Adjustment of strain along [010] under uniaxial stress to a target maximum zone-centre phonon frequency without LO shift in Li2SiO3 (Cmc2_1)

Calculations with PBEsol, carried out in VASP 6.6.1, are used to find the strain along [010] under uniaxial stress at which Li2SiO3 (Cmc2_1) has a maximum zone-centre phonon frequency without LO shift of 1005 cm⁻¹, to within 1 cm⁻¹. At settings other than 0, +1.2, +2.4 and +3.6 %, no runs could be done.

The calculation at 0 % serves as a starting point and gives 1013 cm⁻¹.

Since the search began at an end of the range and the result there is too high, only one side of the range is left to examine. The calculation at +2.4 % gives 1005 cm⁻¹.

This result is close enough to the target of 1005 cm⁻¹, so the search stops here, after two runs in total.